We searched for the biaxial strain in the (0001) plane that brought the mean nearest-neighbour distance of NaN3 (R-3m) to 1.495 Å, within 0.001 Å, using r2SCAN+rVV10 calculations in VASP. Only the settings -1.6, -0.8, 0, +0.8 and +1.6 % were accessible to the calculations.

At 0 %, the first calculation gave 1.500 Å. The value at that point was too high. Since stretching a crystal usually moves its atoms apart, the next run used −1.6 %, which gave 1.495 Å. This was within the tolerance, and the search ended there.